At which pressure does the minimum direct gap of CuBiO2 (P3m1) attain 1.007 eV, within a tolerance of 0.020 eV? This question is addressed by mBJ calculations in VASP 6.6.1. The crystal structures were relaxed beforehand with PBE. The available runs are restricted to settings of 0, 4, 8 and 16 GPa.

At 0 GPa, the first result is 1.090 eV.

A result that is too high at the outermost setting leaves only one direction open. The subsequent run therefore used 8 GPa, for which the value was 1.005 eV.

This falls within the tolerance, and the search is accordingly concluded.

From the interpolated results, exactly 1.007 eV corresponds to a setting of about 7.81 GPa.